Finding a target mean nearest-neighbour distance among crystals of space group P4/nmm that contain oxygen

Which of 10 crystals of space group P4/nmm that contain oxygen has a mean nearest-neighbour distance of 2.448 Å, within 0.040 Å? The mean nearest-neighbour distance is calculated with HSE06 in VASP 6.6.1, one candidate at a time. Below, the candidates are listed with their known mean atomic masses.

| candidate | mean atomic mass (u) |
|---|---|
| ZrSO | 46.4 |
| WO3 | 58.0 |
| ZrTeO | 78.3 |
| Na2InH4BrO4 | 25.7 |
| MgZnO2 | 30.4 |
| Na2BH4ClO4 | 13.4 |
| ZrSeO | 62.1 |
| Na2InH4IO4 | 29.6 |
| Na2InH4ClO4 | 22.0 |
| Na2InH4O4F | 20.7 |

In previous results for crystals of space group P4/nmm that contain oxygen, the mean nearest-neighbour distance is mostly larger when the mean atomic mass is higher. That trend guides which candidate to try. The first candidate is Na2InH4ClO4, with a mean nearest-neighbour distance of 1.411 Å. Below the target. Next is ZrSeO, with a mean atomic mass of 62.1 u, which is higher. The calculation gives 2.421 Å. That matches the target 2.448 Å within the tolerance, and the search ends after two runs.